The mean nearest-neighbour distance of Cd2HgSeS2 (P3m1) should come to 2.6186 Å, within 0.0010 Å. The question is which biaxial strain in the (0001) plane achieves this, and PBE calculations in VASP settle it. The calculations could be run only at -0.8, 0, +0.8 and +1.6 %.

At 0 %, the first calculation yields 2.6064 Å. So far the value is too low. Physics tells us that stretching a crystal usually moves its atoms apart. That points the search toward +0.8 %. The run there gives 2.6129 Å. The last two runs define a straight line. It hits the target at roughly +1.50 %. At +1.6 %, the nearest setting, the value is 2.6190 Å. It lies within the tolerance of the target. No further run is needed.